To find a crystal with a minimum direct gap of 0.231 eV, within 0.030 eV, among 9 crystals that contain indium, we calculate the minimum direct gap of the candidates one by one, with PBE+D3 in CP2K. For the structures themselves we relied on a previous relaxation with PBE+D3(BJ). The table below lists the known mean atomic mass of each candidate.

```
candidate          mean atomic mass (u)
In2S3 (P-3m1)                     65.16
LiInNF (R3m)                      38.69
In2SeS (R3m)                      85.17
GaInS2 (P-6m2)                    62.17
Ga3InTe4 (P3m1)                  104.30
GaIn3TeSe3 (Cm)                   97.34
In2Sb2Te3Se3 (Cm)                109.29
GaIn2Se2S (Cm)                    81.56
GaIn3Se4 (Pm)                     91.26
```

Among crystals that contain indium, a higher mean atomic mass has mostly gone with a smaller minimum direct gap in earlier results. We use this to decide which candidate to try. We start with In2SeS, which gives 0.463 eV. The result exceeds the target. Next comes GaIn3TeSe3, with a higher mean atomic mass of 97.34 u, and it gives 0.292 eV. A straight line through the last two results puts the target at a mean atomic mass of about 101.68 u. Of the remaining candidates, Ga3InTe4 comes nearest (104.30 u), and it gives 0.245 eV. That settles it: Ga3InTe4, at 0.245 eV, meets the target after three runs.